This work finds, by rev-vdW-DF2 calculations with Quantum ESPRESSO 7.5, the pressure for which the volume per atom of SnS2 (P6_3mc) equals 21.10 Å³ to within 0.20 Å³. The accessible settings are limited to 0, 2, 4, 6 and 8 GPa.

The first run, at 0 GPa, gives 23.15 Å³. At this stage the result is too high. It is known that pressure lowers the volume per atom. The search therefore moves to 2 GPa, which yields 21.84 Å³. Linear estimation from the last two points suggests about 3.1 GPa, so 4 GPa is run next, yielding 21.01 Å³. This lies within the tolerance of the target, so the search ends after three runs.

Below, the runs appear in the order in which they were made.

```
pressure (GPa)	volume per atom (Å³)
0	23.15
2	21.84
4	21.01
```